The aim is to find, among 10 crystals that contain indium, one whose Debye temperature equals 223.8 K within 10.0 K. Candidates are calculated one at a time with PET-OMat-S+D3(BJ), using UPET. Values of volume per atom for all candidates, known from earlier calculations, are collected in the table below.

| candidate | volume per atom (Å³) |
|---|---|
| In4Sb3P (P-43m) | 32.56 |
| Y2Sc3In2N7 (R3m) | 12.53 |
| AlGa4In2P7 (Imm2) | 21.62 |
| Al3In3Bi3AsP2 (Cm) | 29.19 |
| AlGa3In4N8 (Pm) | 13.41 |
| InF3 (R-3c) | 15.03 |
| In2GeTe (I-42d) | 32.88 |
| VInC2 (P6_3mc) | 13.79 |
| In4CuAgAs2Te4 (C222) | 30.51 |
| In7Sb3As4 (R3m) | 31.30 |

Earlier results for crystals that contain indium link a larger volume per atom to a lower Debye temperature in most cases, and the candidates are chosen accordingly.

The first candidate is In7Sb3As4, with a calculated Debye temperature of 197.1 K.

Since the result falls short of the target, the next candidate has a smaller volume per atom. This is Al3In3Bi3AsP2 (29.19 Å³), which gives 225.2 K.

It is the crystal that was looked for, and the search ends here.